Selecting from crystals of four elements by formation energy

Among 9 crystals of four elements, one with a formation energy of −2.99 eV/atom within 0.10 eV/atom is sought. LDA calculations in GPAW 26.7.0, one candidate at a time.

Already known mean atomic mass per candidate:

| candidate | mean atomic mass (u) |
|---|---|
| Mg2ZrGeO6 (R3) | 30.8 |
| AlIn5Sb5P (Cm) | 103.4 |
| Ti3NbSi2Ge2 (Pmmm) | 54.7 |
| Mn2Al2SiPb (P4mm) | 66.5 |
| Co3PdPt2O6 (C2/m) | 64.1 |
| Li2CdSnS4 (I-42m) | 46.7 |
| Sc2GeTe2S2 (I-4m2) | 68.8 |
| InBAsN (R3m) | 53.6 |
| La2YAlO6 (R-3) | 49.0 |

For crystals of four elements, earlier results link a higher mean atomic mass mostly to a higher formation energy. The choice of candidates follows this. Mn2Al2SiPb first. Its formation energy comes out as 0.02 eV/atom. The value is above the target, so the next candidate has a lower mean atomic mass. This is Mg2ZrGeO6 (30.8 u), which gives −2.96 eV/atom. Match found after two runs: this crystal meets −2.99 eV/atom within tolerance.